# Finding the biaxial strain in the (0001) plane at which LaAl2BiO6 (R32) reaches a target strain normal to the plane

We sought the biaxial strain in the (0001) plane at which the strain normal to the plane of LaAl2BiO6 (R32) reaches -0.74 %, within 0.07 %, using PBE calculations in VASP. Only the settings -1.5, -0.75, +0.75 and +1.5 % are accessible in the present set of runs.

We started at -0.75 %, which gives 0.37 %. At this stage the result was too high. It is known that a crystal that is stretched in a plane usually gets thinner across it, so +0.75 % was chosen next, giving -0.36 %. The linear estimate from the last two runs is about +1.53 %. Choosing the nearest setting, +1.5 %, gives -0.71 %. The result agrees with the target of -0.74 % within the tolerance, so the search stopped here.